We search for the biaxial strain in the (010) plane that sets the band gap of Si5GeN8 (Pm) to 4.15 eV within 0.02 eV. Each run uses MS2 in VASP. All structures had been relaxed with r2SCAN before these calculations. Calculations are available only at -3, -2, -1 and 0 %.

The initial setting is 0 %. It yields 4.52 eV.

The opening run, at an extreme setting, returns too high a value. This leaves settings on one side only. With -2 %, the result is 4.34 eV.

The change moved toward the target but fell short. The next run goes further, to -3 %. This yields 4.15 eV.

This is within the tolerance, so no further run is needed.